Among 11 crystals of 5 elements, one is sought whose effective hole mass lies within 0.030 mₑ of 0.498 mₑ. Each candidate is calculated in turn with LDA in SIESTA. The table below lists the band gap of each candidate, taken from earlier calculations.

| candidate | structure | band gap (eV) |
|---|---|---|
| Al4Ga2In2Te3Se5 | Pm | 0.700 |
| Zn2Cd2TeSeS2 | Amm2 | 0.684 |
| Mg3CdTe2SeS | Pmm2 | 1.507 |
| Ti2PdPtSiGe | P-4m2 | 0.837 |
| Mg3Zn3TeSe3S2 | P31m | 1.805 |
| Y2Sc4AlInN8 | P-1 | 0.465 |
| NaIn2CuTe2Se2 | C2 | 0.350 |
| Ti2PdPtSiGe | Pmm2 | 0.838 |
| Zr3Si4SnS2O14 | Pm | 1.472 |
| MgZn2GaInO6 | Pm | 1.073 |
| Mg2ZnCdS2O2 | Pm | 1.205 |

Earlier work on crystals of 5 elements shows that a larger band gap is mostly found together with a larger effective hole mass, and this is used to direct the search. The first candidate is NaIn2CuTe2Se2, and its effective hole mass comes out at 0.149 mₑ. The result falls short of the target. The next candidate therefore has a larger band gap: Ti2PdPtSiGe (P-4m2) (0.837 eV), which gives 0.781 mₑ. Estimate (straight line through the last two results): band gap about 0.619 eV. Nearest remaining: Zn2Cd2TeSeS2 (0.684 eV). Result: 0.219 mₑ. A straight line through the last two results puts the target at a band gap of about 0.760 eV. Of the remaining candidates, Al4Ga2In2Te3Se5 (0.700 eV) comes nearest, and it gives 0.233 mₑ. After four runs, the search was stopped. The selection rule, applied to the data collected, places the required band gap between 0.700 eV and 0.837 eV. No untried candidate lies within these bounds. Nearest result: Al4Ga2In2Te3Se5, with 0.233 mₑ.